Among 13 crystals that contain zinc, we want one with a minimum direct gap of 0.9 eV, accepting a deviation of up to 0.1 eV. The candidates are run one by one with PBE in Quantum ESPRESSO 7.5.

Previous calculations supply the volume per atom of each candidate. They are summarised in the following table.

| candidate | volume per atom (Å³) |
|---|---|
| Zn2WMoO8 (I-4) | 14.35 |
| Zn2Cd2TeSe3 (Pmm2) | 28.05 |
| Zn7Te2Se2S3 (Imm2) | 23.54 |
| Zn4B3SbO10 (Cm) | 11.92 |
| BaZnO2 (P3_121) | 17.40 |
| CaLa4ZnSe8 (I-4) | 26.46 |
| Mg3ZnO4 (P4/mmm) | 9.77 |
| Rb2BaZnF6 (P4/mmm) | 21.35 |
| ZnHgF4 (I4_1/amd) | 12.93 |
| Sr2ZnWO6 (P2_1/c) | 12.91 |
| Zn4SiSnO8 (F-43m) | 11.07 |
| Zn3CdF8 (Pm-3m) | 11.62 |
| SrZnAsF (P4/nmm) | 19.68 |

We let earlier results guide the search. For crystals that contain zinc, those with a larger volume per atom have mostly shown a smaller minimum direct gap.

The search begins with Zn4SiSnO8, with a minimum direct gap of 1.3 eV. The target lies lower, so we went to a crystal with a larger volume per atom: Sr2ZnWO6, at 12.91 Å³, which gives 3.3 eV. The result for Sr2ZnWO6 moved away from the target, against the rule of thumb, so the volume per atom is not all that counts. Since the value is too high, we picked Zn7Te2Se2S3, which has a larger volume per atom of 23.54 Å³. The result is 0.9 eV. This is within the tolerance, so this crystal is the one sought.